## The pressure at which TaNbSiC (R3m) reaches a target lattice parameter a

Which pressure yields a lattice parameter a of 3.072 Å (within 0.003 Å) for TaNbSiC (R3m)? We answer with PBEsol calculations in GPAW 26.7.0. The set of possible settings consists of 0, 2.5, 5 and 10 GPa and nothing in between.

The first run, at 0 GPa, gives 3.124 Å. The current result is too high. We use the fact that pressure usually shortens the lattice parameters and choose 2.5 GPa as the next setting. This run gives 3.110 Å. A straight line through the last two runs reaches the target at about 9.3 GPa. The nearest available setting, 10 GPa, gives 3.072 Å. This matches the target 3.072 Å within the tolerance, so no further run is needed. The search uses three runs.

All runs from the steps above appear below, in the order of calculation.

```
pressure (GPa)  a (Å)
0               3.124
2.5             3.110
10              3.072
```